## Finding a crystal with a set density among crystals that contain silicon

Among 13 crystals that contain silicon, the aim was a density of 4.755 g/cm³ to within 0.300 g/cm³. Each candidate was calculated in turn with PET-MAD-S 1.6 in UPET.

The known mean atomic mass of all candidates is given below.

```
candidate          mean atomic mass (u)
ZrSi (Cmmm)                       59.65
W2MoSi3C3 (I4mm)                  64.88
ZrSi3Ge2C2 (P3m1)                 43.10
CdAu2SiSe4 (I-4)                 106.29
Hf3Ni2Si3 (Cmcm)                  92.14
GeSiC2 (P-4m2)                    31.18
Si5Ge2SnC2 (R3m)                  42.84
Pd8Si7Ge (Pm)                     70.04
Si6GePb3 (R3m)                    86.27
Pd8SiPb3 (P-6m2)                 125.09
CoPd3Si4 (Pm)                     61.32
Si12Ge3C (I-4m2)                  35.43
Ca4Si6BC (R3)                     29.30
```

In earlier results for crystals that contain silicon, the density was mostly higher when the mean atomic mass was higher. The candidates were chosen with this in mind.

First, Si6GePb3 was calculated and gave 5.463 g/cm³. To bring the value down, we picked Pd8Si7Ge, with a lower mean atomic mass of 70.04 u, and obtained 7.795 g/cm³. The result for Pd8Si7Ge moved away from the target, against the rule of thumb, so the mean atomic mass was not all that counted. The search went on. To bring the value down, we picked Si12Ge3C, with a lower mean atomic mass of 35.43 u, and obtained 3.079 g/cm³. The linear estimate pointed to a mean atomic mass of about 47.73 u. Among the remaining candidates, ZrSi3Ge2C2 was nearest with 43.10 u, and it gave 4.762 g/cm³. This was the crystal the search had been looking for, found after four runs.